Using PET-OMAD-S in UPET, we calculate the volume per atom of 10 crystals with the fluorite structure one at a time until one reaches 11.2 Å³, within 0.3 Å³.

The table below lists the mean atomic mass of each candidate, which is already known.

\begin{tabular}{lr}
\hline
candidate & mean atomic mass (u) \\
\hline
AuSb2 & 147 \\
CaF2 & 26 \\
PtGe2 & 113 \\
NiCu2 & 62 \\
PdGe2 & 84 \\
SrF2 & 42 \\
PtSi2 & 84 \\
SnO2 & 50 \\
IrSn2 & 143 \\
NiGe2 & 68 \\
\hline
\end{tabular}

Among crystals with the fluorite structure, a higher mean atomic mass has mostly gone together with a larger volume per atom in earlier results, and the search makes use of this.

For PtGe2, the first candidate, the calculated volume per atom is 18.0 Å³. As the value is too high, the next candidate should have a lower mean atomic mass. For SnO2, with 50 u, the calculation gives 11.0 Å³. That crystal meets the target within the tolerance, so the search concludes here, having taken two runs.